Which of these 10 crystals of space group Cm has a density of 4.5 g/cm³, give or take 0.2 g/cm³? We go through them one by one, computing the density with AM05 in SIESTA. Each candidate's mean atomic mass is already available, as listed here:

```
candidate     mean atomic mass (u)
Bi3As                          175
GaIn5Sb6                       115
AlB6As3N4                       27
Bi3P                           164
Bi3Sb                          187
Na4SiGeO6                       24
Mg3Zn3Te2Se4                    70
Cu6Te5Se                        92
GaIn5SbAs5                      95
Mg2TiSiO6                       22
```

So, going by earlier results for crystals of space group Cm, a higher mean atomic mass mostly means a higher density, and that is how the candidate is chosen.

First up is GaIn5Sb6, which gives 5.5 g/cm³.

The value lies above the target. A crystal with a lower mean atomic mass should help, so GaIn5SbAs5 (95 u) is next, giving 5.5 g/cm³.

We're above the target, so we pick Mg3Zn3Te2Se4, whose mean atomic mass of 70 u is lower. That gives 4.4 g/cm³.

That settles it: this crystal is the one we were looking for.